Which of the crystals of space group P4/mmm that contain nitrogen meets the shear modulus target

This search goes through 10 crystals of space group P4/mmm that contain nitrogen, one at a time, until one shows a shear modulus of 132 GPa within 5 GPa. Method: PBE in Quantum ESPRESSO 7.5. From earlier calculations, formation energy for each candidate is as follows.

| candidate | formation energy (eV/atom) |
|---|---|
| TiTaCN | -1.0807 |
| SrCa2SbN | -1.0313 |
| YSc2AlN4 | -1.5417 |
| ZrHfN2 | -1.7437 |
| YSc2InN4 | -1.2410 |
| ScAlN2 | -1.4098 |
| K2CaIN | -0.5497 |
| YSc2GaN4 | -1.3010 |
| La2PN | -1.1797 |
| ScGaN2 | -0.8859 |

Earlier results for crystals of space group P4/mmm that contain nitrogen show that those with a higher formation energy mostly have a lower shear modulus. This guides the choice. Starting with YSc2InN4: 116 GPa. Since the value is too low, YSc2GaN4 is tried next for its lower formation energy of -1.3010 eV/atom. It gives 119 GPa. To raise the result, the next crystal has a lower formation energy: YSc2AlN4, at -1.5417 eV/atom. Its calculation gives 134 GPa. Close enough to 132 GPa, so this crystal is the one looked for.